Among 17 crystals of space group P6_3/mmc, the search is for one with a volume per atom of 23.52 Å³ within 0.60 Å³, using r2SCAN calculations in the unnamed plane-wave code, one candidate at a time.

The table below lists the mean atomic mass, already known, for each candidate.

| candidate | mean atomic mass (u) |
|---|---|
| Ag2SiPb | 112.76 |
| Au3Sn | 177.41 |
| La2Sn | 132.18 |
| LaGaAu | 135.20 |
| CaIn2 | 89.91 |
| Ti2AlC | 33.68 |
| Ti3AlN2 | 33.10 |
| TiAg3 | 92.87 |
| Nb2InC | 78.16 |
| CaCuN | 39.21 |
| In3Co | 100.85 |
| Nb2AlC | 56.20 |
| Nb2Al3Pt | 76.97 |
| Nb2GaC | 66.89 |
| NbRu3 | 99.03 |
| Fe3Re | 88.44 |
| LiAlS2 | 24.51 |

Earlier results for crystals of space group P6_3/mmc show that those with a higher mean atomic mass mostly have a larger volume per atom, and this guides the choice.

1. First in line is Fe3Re, whose volume per atom is 11.05 Å³.
2. With the result too low, LaGaAu is chosen for its higher mean atomic mass of 135.20 u. It yields 23.79 Å³.

That value lies close enough to 23.52 Å³, and this crystal ends the search after two runs.